Searching crystals that contain molybdenum for a crystal of given volume per atom

The task is to find which of 11 crystals that contain molybdenum reaches a volume per atom of 16.1 Å³ ±0.3 Å³. Candidates are run one by one with LDA in Quantum ESPRESSO.

For all candidates the mean atomic mass is known already:

```
candidate	mean atomic mass (u)
TaMo (Cmmm)	138
VMoC2 (P-3m1)	43
MoBC (P-6m2)	40
TiMoN2 (P-3m1)	43
ZrHfMoN3 (P3m1)	68
WMoSeS3 (P3m1)	76
AlCu2Mo3 (P4/mmm)	74
HfMoSi2C4 (P3m1)	47
TaNbWMo3 (Cmm2)	124
WMoN2 (P6_3/mmc)	77
ZrCrMo2 (P2/m)	84
```

Earlier results for crystals that contain molybdenum show that a higher mean atomic mass mostly goes with a larger volume per atom, which guides the choice here.

1. The first candidate is HfMoSi2C4, with a volume per atom of 11.9 Å³.
2. As the value fell short of the target, WMoN2, whose mean atomic mass is higher at 77 u, was calculated next and gave 9.7 Å³.
3. That went against the rule of thumb: WMoN2 is further from the target, so more than the mean atomic mass matters. As the value fell short of the target, TaMo, whose mean atomic mass is higher at 138 u, was calculated next and gave 16.0 Å³.

That is the one, so no further candidates need to be checked.